I wanted to find the strain along [001] under uniaxial stress at which PbTe (rock salt) has a minimum direct gap of 0.666 eV (tolerance 0.001 eV), so I ran VASP with PBEsol at several settings. Any run I do has to be at one of -2.4, -1.2, 0, +1.2 and +2.4 %, as no other settings are possible.

I began with +2.4 %, which gave 0.668 eV. The value from my first run was too high, and that run had used the last setting available in that direction. That left one side only, so I tried 0 % and got 0.650 eV. Since the runs at 0 % and +2.4 % bracket the target, I went to +1.2 % in between and got 0.666 eV. That falls within the tolerance, so I did not need further runs. It took three runs in all.